The target was a maximum zone-centre phonon frequency without LO shift of 683 cm⁻¹, within 20 cm⁻¹, among 16 crystals of two elements. Each candidate was calculated separately with PET-OMat-S in UPET 0.3.1. The following table gives the mean nearest-neighbour distance of the candidates, as found in earlier calculations.

```
candidate    structure  mean nearest-neighbour distance (Å)
Mg3Zn       Cu3Au type                                 3.06
Re2W              Fmmm                                 2.71
FeAg3             Pmm2                                 2.81
SnC          rock salt                                 2.39
In4Cu3          I4/mmm                                 2.79
Au3Sb            P-6m2                                 2.92
Cr3P             I-42m                                 2.29
NiSb3             Im-3                                 2.59
SiGe3            P-6m2                                 2.44
ZnRh         CsCl type                                 2.62
Ta2Ga3            P4/m                                 2.67
CoNi3       Cu3Au type                                 2.48
Li3Cu       Cu3Au type                                 2.77
Ni5B            I4/mmm                                 2.07
Hf2C              R-3m                                 2.27
YFe2       cubic Laves                                 2.71
```

Earlier results for crystals of two elements had shown that those with a larger mean nearest-neighbour distance mostly had a lower maximum zone-centre phonon frequency without LO shift. This guided the choice of candidates. The first candidate was Ta2Ga3, with a maximum zone-centre phonon frequency without LO shift of 231 cm⁻¹. A result that low called for a smaller mean nearest-neighbour distance. The next candidate, Hf2C, with a mean nearest-neighbour distance of 2.27 Å, gave 588 cm⁻¹. A straight line through the last two results put the target at a mean nearest-neighbour distance of about 2.16 Å. Of the remaining candidates, Ni5B (2.07 Å) came nearest and gave 677 cm⁻¹. The result matched the target of 683 cm⁻¹ within the tolerance, so this crystal was the one sought.